Task for GaInSeS (P-6m2): tune the biaxial strain in the (0001) plane until the in-plane stress hits −1.139 GPa, within 0.200 GPa. All runs use PBE+D3(BJ) in SIESTA. The only settings we can calculate are -2, -1, +1 and +2 %.

First run at −2 %: −2.062 GPa. So far the value is too low, and more stretching needs more tensile stress. This points to −1 % as the next setting. It gives −1.038 GPa. This meets the target of −1.139 GPa, so no further runs are needed.